At what pressure does the density of MgSnBi2O6 (Cm) come to 7.87 g/cm³, within 0.04 g/cm³? I answered this with PBE calculations in the unnamed plane-wave code. It should be said that runs could only be carried out at 0, 2.5, 5 and 7.5 GPa, and no intermediate settings were considered.

The first run, at 0 GPa, gives 7.54 g/cm³. It is known that pressure raises the density. As the result up to this point was too low, this pointed towards 2.5 GPa, which gave 7.79 g/cm³. The value moved towards the target without reaching it, so 5 GPa was tried next and gives 8.01 g/cm³. Although 7.87 g/cm³ falls between the results for the adjacent settings 2.5 GPa and 5 GPa, neither result is within the tolerance, so no suitable setting was found. The best available is 2.5 GPa, which gives 7.79 g/cm³. A linear estimate between the two places the target at about 3.4 GPa.